At which biaxial strain in the (001) plane does NiRuGe2 (P4/mmm) reach a density of 9.15 g/cm³, within 0.01 g/cm³? Runs with SevenNet-0 in SevenNet answer this. The available settings are -1.5, 0, +1.5 and +3 %, and no others can be run.

The starting run, at 0 %, yields 9.11 g/cm³. As stretching a crystal usually lowers its density, a value that is too low calls for a step toward -1.5 %. That run gives 9.15 g/cm³. This result is close enough to 9.15 g/cm³, and the search ends.